## Determination of the biaxial strain in the (0001) plane at which LaGa2 (P6/mmm) attains a specified volume per atom

This record addresses the following question: at which biaxial strain in the (0001) plane does the volume per atom of LaGa2 (P6/mmm) reach 23.234 Å³, within 0.020 Å³? The answer is determined by calculations with revPBE+D3(BJ) in CP2K 2026.2. Calculations are available only at the following settings: -0.5, 0, +0.5 and +1 %.

Starting at 0 %, the value obtained is 23.102 Å³. As stretching a crystal usually gives it more volume, and the value obtained so far was too low, the search continued with +0.5 %. The result was 23.244 Å³. The result is close enough to 23.234 Å³, so no further runs are needed. The search took two runs.